### Finding the share of S replaced by Te that gives LaSO (Cmce) a chosen bulk modulus

Using MACE-MPA-0 in MACE, we will search for the share of S replaced by Te at which the bulk modulus of LaSO (Cmce) comes to 63 GPa, allowing a deviation of 1 GPa. You cannot pick any value you like here. Runs are possible at 25, 50, 75 and 100 %, and at no other settings.

Starting at 25 %, the result is 88 GPa. The first run already used a setting at the end of the range, and its value came out too high. That leaves only the settings on one side of it, so the next run uses 75 %. It gives 73 GPa. The last step went the right way but not far enough, so we go further, to 100 %. This gives 63 GPa. That is within the tolerance of the target, so the search is finished.

All of the runs discussed so far are collected in the following table, from first to last.

```
share replaced (%)  bulk modulus (GPa)
25                                  88
75                                  73
100                                 63
```